This section reports on a search for the pressure at which Ni3Sn4 (C2/m) attains a change in volume per atom of -3.8 %, with a tolerance of 0.4 %. All runs use PBEsol in the unnamed plane-wave code. The runs are restricted to 5, 10, 15 and 20 GPa, and no other settings are available.

The initial run was made at 10 GPa and produced -7.0 %. As the value is too low and the direction of the dependence is not yet known, a second run followed at 20 GPa, with the result -11.9 %.

A linear estimate from the last two results places the target at about 3.5 GPa. The run was made at 5 GPa, the closest setting available, and yielded -3.9 %. This lies within the tolerance of the target, and the search is concluded after three runs.

All of the runs discussed in this section are collected below in chronological order.

```
pressure (GPa)  change in volume (%)
10                              -7.0
20                             -11.9
5                               -3.9
```